BiSb3Te5Se (R3m) with the biaxial strain in the (0001) plane varied to match a required volume per atom

The exercise asked at which biaxial strain in the (0001) plane the volume per atom of BiSb3Te5Se (R3m) reached 31.22 Å³, within 0.04 Å³. Calculations with MACE-MPA-0+D3(BJ) in MACE were used to answer it. Calculations were limited to the settings -2, -1, 0, +1 and +2 %.

The search started with a run at −2 %, which gave 30.74 Å³.

The result so far was too low. Since stretching a crystal usually gives it more volume, the next run used 0 %, which gave 31.20 Å³. This fell within the tolerance, so the search was complete after two runs.